There are 9 crystals that contain silicon to choose from. We want a minimum direct gap of 1.55 eV, with a tolerance of 0.30 eV. GPAW computes one candidate at a time with GLLB-SC. All structures had been relaxed with r2SCAN before this step.

For every candidate, the mean atomic mass is already known. It is listed below.

\begin{tabular}{lr}
\hline
candidate & mean atomic mass (u) \\
\hline
SnSiO4 (P2\_1) & 35.13 \\
SiSn (I2\_12\_12\_1) & 73.40 \\
SiS2 (I-42d) & 30.74 \\
SiO2 (P6\_422) & 20.03 \\
BaSi6N8 (Imm2) & 27.86 \\
MgSiN2 (Pna2\_1) & 20.10 \\
SiGe7 (P-4m2) & 67.06 \\
Si4GeSn (Imm2) & 50.61 \\
Si2SnC3 (P6\_3mc) & 35.15 \\
\hline
\end{tabular}

The choice rests on earlier results for crystals that contain silicon. There, a higher mean atomic mass mostly comes with a smaller minimum direct gap.

1. First candidate: SiO2, with a minimum direct gap of 9.98 eV.
2. This is too high. So a crystal with a higher mean atomic mass comes next. That is SiGe7, with a mean atomic mass of 67.06 u. It gives 0.65 eV.
3. The value is too low. We choose Si4GeSn, whose mean atomic mass is lower, at 50.61 u. It returns 0.66 eV.
4. Too low. The next candidate needs a lower mean atomic mass. We take Si2SnC3, at 35.15 u. The result is 3.35 eV.

Final step: no candidate qualifies. The results so far call for a mean atomic mass between 35.15 u and 50.61 u. The search rule points to the same range. None of the candidates not yet tried lies there. Of all four runs, the closest result was 0.66 eV, for Si4GeSn.